Searching crystals that contain beryllium for a given maximum zone-centre phonon frequency without LO shift

Problem: from 12 crystals that contain beryllium, find a crystal with a maximum zone-centre phonon frequency without LO shift of 557.4 cm⁻¹ (tolerance 20.0 cm⁻¹). The maximum zone-centre phonon frequency without LO shift is computed with MACE-MPA-0 in MACE for one candidate at a time.

Earlier calculations give the following values of volume per atom for the candidates.

| candidate | structure | volume per atom (Å³) |
|---|---|---|
| BaBe2As2 | I4/mmm | 20.4 |
| BeCd4Se5 | I-4 | 26.9 |
| BeCu3O4 | Cm | 10.2 |
| BeCuO2 | I-42d | 9.0 |
| MgBe3O4 | I-42m | 8.2 |
| BeGeAsP | R3m | 18.9 |
| BeSO4 | F-43m | 15.0 |
| Be3PbO4 | P-62c | 10.7 |
| BeSnSe2 | R-3m | 20.4 |
| Be2SiSnP4 | I-4 | 18.3 |
| BePbS2 | R-3m | 18.8 |
| ZnBeCdSe3 | P3m1 | 23.5 |

For crystals that contain beryllium, earlier results suggest that a larger volume per atom usually comes with a lower maximum zone-centre phonon frequency without LO shift, so the choice follows that trend.

For BeGeAsP, chosen first, the result is 489.9 cm⁻¹. This is too low, so a crystal with a smaller volume per atom is taken next: Be2SiSnP4, with 18.3 Å³. It gives 546.6 cm⁻¹. With a result this close to 557.4 cm⁻¹, this crystal is the one looked for, and the search is complete.